At what thickness of a film with (100) faces does the density of states near the Fermi level of TiAl3 (I4/mmm) reach 0.75 states/eV per atom, within 0.02 states/eV per atom? Calculations with PBEsol in GPAW 26.7.0 answer this question. The available runs are limited to 3.8, 5.7, 7.6 and 9.5 Å.

Starting at 5.7 Å, we obtain 0.88 states/eV per atom. The result lies above the target. A single run cannot reveal the trend, so the next run is at 7.6 Å. The value there is 0.74 states/eV per atom. The tolerance is satisfied. The search therefore ends.